# Searching crystals that contain tellurium for one with a wanted maximum zone-centre phonon frequency without LO shift

Here is how I searched the 10 crystals that contain tellurium for one with a maximum zone-centre phonon frequency without LO shift of 819 cm⁻¹, to within 30 cm⁻¹. Each maximum zone-centre phonon frequency without LO shift was calculated separately with PBE in CP2K 2026.2. The table below lists the volume per atom of each candidate, taken from earlier calculations.

\begin{tabular}{lrr}
\hline
candidate & structure & volume per atom (Å³) \\
\hline
CdTe & zinc blende & 36.6 \\
TeS3 & Im-3m & 21.3 \\
ReMoTe2C2 & P2/m & 18.0 \\
TeSe5 & C2 & 29.4 \\
Cd4TeSeS2 & P3m1 & 29.9 \\
HgPbTe2 & R-3m & 32.3 \\
CdPbTe2 & R3m & 42.4 \\
ZnTeO4 & F-43m & 27.9 \\
PtTe & WC type & 23.4 \\
CdHgTeSe & P3m1 & 33.7 \\
\hline
\end{tabular}

In earlier results for crystals that contain tellurium, the ones with a larger volume per atom mostly have a lower maximum zone-centre phonon frequency without LO shift, so I picked candidates with that in mind. My first choice was CdHgTeSe, and its maximum zone-centre phonon frequency without LO shift turned out to be 151 cm⁻¹. Being too low, the result pointed to a crystal with a smaller volume per atom. That was ReMoTe2C2, at 18.0 Å³, with a result of 813 cm⁻¹. This is therefore the crystal the search was meant to find, reached after two runs.